The aim of this part is to find the thickness of a film with (11-20) faces at which the ionisation energy of InBPN (P3m1) reaches 4.96 eV, to within 0.02 eV, using PW91 calculations in SIESTA. For the structures, I used geometries that had been relaxed earlier with PBE. Only the settings 5.1, 6.8, 8.4 and 10.1 Å were available for the runs.

Starting at 8.4 Å, the calculation returns 4.81 eV. Because the value is too low and the direction is not yet known, the next run was made at 6.8 Å, and it gives 4.82 eV. Because the last step was in the right direction but too small, 5.1 Å was tried next, further along, and it gives 4.95 eV. As this falls within the allowed deviation from 4.96 eV, the search stopped here, having taken three runs in total.